This search looks for the pressure that brings the mean nearest-neighbour distance of KNa2Sb (Heusler) to 3.213 Å, within 0.010 Å, using PBEsol in SIESTA 5.4.2. The settings open to us are limited to 0, 1.5, 3 and 6 GPa.

At 0 GPa the result is 3.332 Å. Pressure usually brings the atoms closer together. With the current value too high, that points to 3 GPa, which gives 3.208 Å.

3 GPa meets the target with 3.208 Å, after two runs. Between the runs, exactly 3.213 Å corresponds to about 2.88 GPa.